Our question: at what thickness of a film with (111) faces does the electron affinity of SrH2 (fluorite) reach 2.2 eV, within 0.1 eV? We answer it with PBE calculations in ABINIT. We can only run the calculation at a fixed set of settings. These are 6.8, 10.2, 13.5 and 16.9 Å.

We begin with a run at 16.9 Å. It returns 2.7 eV. The first run sat at the edge of the available settings. Its result was too high, so every remaining candidate lies on one side. We try 13.5 Å and get 2.6 eV. That step helped, but not enough. We take the next one in the same direction, to 10.2 Å. It returns 2.5 eV. The last step went the right way, but not far enough. So we go further, to 6.8 Å. It gives 2.2 eV. This is within the tolerance, and the search ends. In total we made four runs.